## Pressure required for a given lattice parameter c in CaHfAl2O6 (R32)

The aim is the pressure giving CaHfAl2O6 (R32) a lattice parameter c of 12.3447 Å, within 0.0200 Å, found by PBEsol calculations in GPAW 26.7.0. The computed data cover only the settings 0, 3, 6, 9 and 12 GPa.

The first run, at 3 GPa, gives 12.4279 Å. The value so far is too high. Since pressure usually shortens the lattice parameters, the next run uses 6 GPa, which gives 12.3497 Å. This meets the target of 12.3447 Å: at 6 GPa the value is 12.3497 Å, after two runs.